Tuning the mean nearest-neighbour distance of TiRu5W4 (P4/mmm) through the biaxial strain in the (001) plane

The question was at which biaxial strain in the (001) plane the mean nearest-neighbour distance of TiRu5W4 (P4/mmm) reached 2.692 Å, within 0.001 Å. We answered it with r2SCAN calculations in VASP. The answer had to come from runs at 0, +0.8, +1.6 and +2.4 %. Those were the only settings allowed.

We started at 0 %. The result was 2.689 Å. The current value was too low. The next step followed from the fact that stretching a crystal usually moves its atoms apart. We chose +1.6 %. It gave 2.695 Å. We drew a straight line through the last two results. It hit the target near +0.80 %. We ran the closest setting, +0.8 %, and got 2.692 Å. The target was 2.692 Å, and this result fell within the tolerance. The search ended.